### Finding the pressure that gives In6Se7 (P2_1/m) a chosen lattice parameter a

The task is to find the pressure at which In6Se7 (P2_1/m) has a lattice parameter a of 9.32 Å, within 0.01 Å, using PBEsol in VASP 6.6.1. Calculations are available only at 0, 0.5, 1 and 1.5 GPa.

At 0 GPa, the first run gives 9.41 Å. The value so far is too high. Since pressure usually shortens the lattice parameters, the next setting is 1 GPa, which gives 9.35 Å. By a straight line through the last two points the target lies at about 1.50 GPa. The run at 1.5 GPa, nearest to it, gives 9.32 Å. This meets the target of 9.32 Å within the tolerance after three runs.